Using PET-OMat-S in UPET, we look for the thickness of a film with (100) faces at which Zn5Se2S3 (C2) has a mean nearest-neighbour distance of 2.29 Å, give or take 0.01 Å. The available settings are 4.3, 8.6, 13 and 17.3 Å. Calculations at any other setting cannot be requested.

Our first setting is 4.3 Å. The result is 2.26 Å. With the first result too low and the first setting already at the edge of the range, there is only one direction left to search. Running 13 Å next gives 2.32 Å. The runs at 4.3 Å and 13 Å fall on either side of the target. At 8.6 Å, which lies between them, the result is 2.29 Å. Since this is close enough to 2.29 Å, within the tolerance, no further runs are needed. The search took three runs in total.

For reference, all of the runs are collected here in the order they were carried out.

<table>
<tr><th>thickness (Å)</th><th>mean nearest-neighbour distance (Å)</th></tr>
<tr><td>4.3</td><td>2.26</td></tr>
<tr><td>13</td><td>2.32</td></tr>
<tr><td>8.6</td><td>2.29</td></tr>
</table>